Goal: find the pressure at which the mean nearest-neighbour distance of Y2Sc2AlN5 (R3m) reaches 2.234 Å, within 0.003 Å. We run PBEsol calculations in VASP. We can run the calculations only at 0, 5, 10, 15 and 20 GPa.

We start at 0 GPa and get 2.252 Å.

The value so far is too high. Since pressure usually brings the atoms closer together, the next run moves to 10 GPa, which gives 2.217 Å.

Drawing a straight line through the last two points puts the target near 5.1 GPa. At 5 GPa, the nearest option, we obtain 2.234 Å.

That is within the tolerance. The search takes three runs in total.

The following table collects the runs above in chronological order.

| pressure (GPa) | mean nearest-neighbour distance (Å) |
|---|---|
| 0 | 2.252 |
| 10 | 2.217 |
| 5 | 2.234 |